## Finding the strain along [100] under uniaxial stress that gives GaIn3Se4 (Pm) a target density

The goal is the strain along [100] under uniaxial stress that brings the density of GaIn3Se4 (Pm) to 5.485 g/cm³, within 0.004 g/cm³. We calculate with PET-OMat-S+D3(BJ) in UPET. Runs exist only at the following settings: -3.6, -2.4, -1.2 and 0 %.

The search begins at 0 %, which gives 5.398 g/cm³. The current value is too low, and stretching a crystal usually lowers its density. The search therefore continues with -2.4 %, where it finds 5.455 g/cm³.

From a linear estimate through the last two points, the target lies near -3.7 %. We take -3.6 %, the nearest setting, and get 5.486 g/cm³. This value falls within the tolerance of the target, so the search ends here after three runs.

All runs mentioned above appear in the table below, from first to last.

| strain (%) | density (g/cm³) |
|---|---|
| 0 | 5.398 |
| -2.4 | 5.455 |
| -3.6 | 5.486 |